The goal is a band gap of 0.17 eV for Si (P6_3/mmc), within 0.01 eV, by adjusting the biaxial strain in the (0001) plane. The runs below were done with PBEsol in Quantum ESPRESSO. Runs can be set up at 0, +1.5, +3 and +4.5 %, but not at any setting other than these.

Starting at 0 %, the calculation gives 0.30 eV. At an end of the range, the first value was too high. There is nothing further out to try, so the search steps inward to +1.5 %, where the value is 0.28 eV.

The last step went the right way but not far enough, so the next run is at +3 %, further on. It gives 0.26 eV. The result moved toward the target but did not reach it. A run further along, at +4.5 %, gives 0.17 eV. That falls within the tolerance around the target, which ends the search.